The study searches 12 films with (101) faces for one with a work function of 3.63 eV, within 0.06 eV. We compute the work function for one candidate after another, using r2SCAN in the unnamed code. Each candidate already has a calculated mean nearest-neighbour distance, shown in the table.

```json
[
  {"candidate": "TiAu4(101)", "crystal structure": "I4/m", "film": "6.7 Å", "mean nearest-neighbour distance (Å)": 2.6904},
  {"candidate": "Th4AlIn(101)", "crystal structure": "–", "film": "9 Å, In at the surface", "mean nearest-neighbour distance (Å)": 3.0942},
  {"candidate": "Ti5AlSb2(101)", "crystal structure": "I4/mcm", "film": "4.6 Å", "mean nearest-neighbour distance (Å)": 2.6945},
  {"candidate": "TlNi2S2(101)", "crystal structure": "I4/mmm", "film": "3.6 Å", "mean nearest-neighbour distance (Å)": 2.3224},
  {"candidate": "Th2Ag(101)", "crystal structure": "I4/mcm", "film": "9.1 Å", "mean nearest-neighbour distance (Å)": 3.0824},
  {"candidate": "Ti5Pb2Sb8(101)", "crystal structure": "–", "film": "11 Å, Pb at the surface", "mean nearest-neighbour distance (Å)": 2.7892},
  {"candidate": "Ba2YCu3O6(101)", "crystal structure": "P4/mmm", "film": "11.1 Å", "mean nearest-neighbour distance (Å)": 2.0170},
  {"candidate": "Zr2Al(101)", "crystal structure": "I4/mcm", "film": "16.9 Å", "mean nearest-neighbour distance (Å)": 2.8255},
  {"candidate": "Ta10Ni2Si3(101)", "crystal structure": "–", "film": "10 Å, Ni at the surface", "mean nearest-neighbour distance (Å)": 2.5459},
  {"candidate": "Zr2Nb6Ru(101)", "crystal structure": "–", "film": "9 Å, Zr at the surface", "mean nearest-neighbour distance (Å)": 2.7241},
  {"candidate": "Th4AlGa(101)", "crystal structure": "–", "film": "9 Å, Ga at the surface", "mean nearest-neighbour distance (Å)": 3.0368},
  {"candidate": "Th2Ga(101)", "crystal structure": "I4/mcm", "film": "9.1 Å", "mean nearest-neighbour distance (Å)": 3.0501}
]
```

The search draws on earlier results for films with (101) faces, in which the work function is mostly smaller where the mean nearest-neighbour distance is larger. We begin with Th2Ag(101), which gives 3.29 eV. Since the value lies below the target, we choose a smaller mean nearest-neighbour distance and calculate Zr2Al(101) (2.8255 Å), which gives 3.62 eV. That matches the target of 3.63 eV, and the search stops after two runs.